At which strain along [1-100] under uniaxial stress does the density of Ga2InAs2P (P3m1) reach 4.917 g/cm³, within 0.005 g/cm³? Calculations with PBE in the unnamed code are used to find out. Runs can be done only at -3.6, -2.4, -1.2 and 0 %, and at no other settings.

First up is 0 %, giving 4.886 g/cm³. The value so far is too low. Since stretching a crystal usually lowers its density, the next run uses -1.2 %, which gives 4.916 g/cm³. That falls within tolerance, which finishes the search in two runs.